### Search over biaxial strain in the (001) plane for a chosen minimum direct gap of In2BP3 (I-4m2)

Target: a minimum direct gap of 0.964 eV for In2BP3 (I-4m2), within 0.004 eV. Calculations with HSE06 in PySCF 2.15.1 search over biaxial strain in the (001) plane. The structures used here were relaxed with PBEsol in advance. Available settings for runs: -3.6, -2.4, -1.2 and 0 %, and none in between.

The search starts at 0 % and gets 1.052 eV. The first run used the extreme setting and gave a value that is too high, so only settings on one side remain. The next is −1.2 %, which gives 0.986 eV. Right direction, too short a step. The next run, at −2.4 %, gives 0.966 eV. That meets the target: at −2.4 %, the result is 0.966 eV, against 0.964 eV, after three runs.